The aim was a mean nearest-neighbour distance of 1.9464 Å for Si5SnC6 (P3m1), within 0.0010 Å, by adjusting the strain along [0001] under uniaxial stress. All runs were GFN1-xTB calculations in tblite. The set-up only allows runs at 0, +1.5, +3 and +4.5 %, so I can't check any intermediate values.

To begin with I did a run at 0 % and got 1.9344 Å.
Because stretching a crystal usually moves its atoms apart, a value that is too low tells you which side of the range to search. I therefore went to +3 % and got 1.9483 Å.
The runs at 0 % and +3 % lie on either side of the target. A run at +1.5 %, between the two, gave 1.9430 Å.
So the search ends without a match. The target, 1.9464 Å, falls between the results for the neighbouring settings +1.5 % and +3 %, and neither is within the tolerance. The closest result is 1.9483 Å, for +3 %. On a straight line between the two, the target would be met at about +2.5 %.